I looked for a crystal among 10 crystals that contain lithium whose elastic constant C33 is 265.22 GPa to within 8.00 GPa, computing one at a time with PET-OMAD-S+D3(BJ) in UPET 0.3.1. Earlier calculations give the volume per atom of each candidate:

\begin{tabular}{lr}
\hline
candidate & volume per atom (Å³) \\
\hline
LiAlSi2N4 (I-4) & 9.47 \\
Li2VBiO6 (R3) & 10.49 \\
NaLiCl2 (P4/mmm) & 18.44 \\
LiGaSe2 (P-3m1) & 18.01 \\
Li2NbBiO6 (R3) & 11.24 \\
LiInCd2Se4 (I-42m) & 25.92 \\
LiTaO3 (P4/mbm) & 11.09 \\
Li2BiAsO6 (R3) & 10.64 \\
Li2BiSbO6 (R3) & 11.43 \\
Li2BiPO6 (R3) & 9.87 \\
\hline
\end{tabular}

For crystals that contain lithium, previous calculations show volume per atom and elastic constant C33 mostly moving in opposite directions: a larger volume per atom, a lower elastic constant C33. The choice follows from that.

First candidate Li2VBiO6, result 124.72 GPa.

Fell short. Next, LiAlSi2N4, whose volume per atom is smaller at 9.47 Å³, gives 263.81 GPa.

This crystal fits, so the search stops.